# Search over biaxial strain in the (11-20) plane for a set band gap of Al2Ga3InN6 (R3)

The question is which biaxial strain in the (11-20) plane brings the band gap of Al2Ga3InN6 (R3) to 2.024 eV, within 0.007 eV. Calculations with PBEsol in Quantum ESPRESSO answer it. The set of possible settings is limited to -3, -2, -1 and 0 %.

Starting at 0 % yields 1.973 eV. The first setting lay at the edge of the range. The resulting value was too low. The search could only continue in one direction. It continued with -1 %. The value there is 2.025 eV. The target is met at -1 %, with 2.025 eV. In total, two runs were needed. For an exact 2.024 eV, interpolation between runs suggests about -0.98 %.